Question: for which biaxial strain in its plane is the mean nearest-neighbour distance of Bi3Sb3Te6SeS2 (single layer) equal to 2.908 Å, within 0.001 Å? I settle it with calculations at the PET-OMAD-S+D3(BJ) level in UPET. Only the following settings can be computed: -1.6, -0.8, 0, +0.8 and +1.6 %.

My first calculation is at 0 %, and the result is 2.898 Å. So far the value is too low. From physics, stretching a crystal usually moves its atoms apart. I therefore continue with +1.6 %, and the result is 2.908 Å. That is close enough to the target of 2.908 Å, and I stop.